At which biaxial strain in the (110) plane does the mean nearest-neighbour distance of MgTlH3 (cubic perovskite) reach 2.1971 Å, within 0.0008 Å? Calculations with PBE in VASP answer this. We can run at 0, +1, +2 and +3 % and at no other setting.

Starting at 0 %, we obtain 2.1867 Å. Because stretching a crystal usually moves its atoms apart, a result that is too low points to +2 %. That run gives 2.1974 Å. This lies close enough to the target of 2.1971 Å, and the search is complete after two runs. Between the runs, an interpolation puts exactly 2.1971 Å near +1.94 %.